## Finding the strain along [001] under uniaxial stress that gives SnPbTeS (Pmmn) a wanted density

Question: at what strain along [001] under uniaxial stress is the density of SnPbTeS (Pmmn) equal to 6.583 g/cm³, within 0.005 g/cm³? Method: PBE calculations with CP2K. Only the settings -1.2, 0, +1.2 and +2.4 % are available for runs.

We start at 0 % and get 6.654 g/cm³.

The current value is too high. Since stretching a crystal usually lowers its density, we choose +2.4 %, and the result is 6.582 g/cm³. That is close enough to the target of 6.583 g/cm³, and we are done after two runs.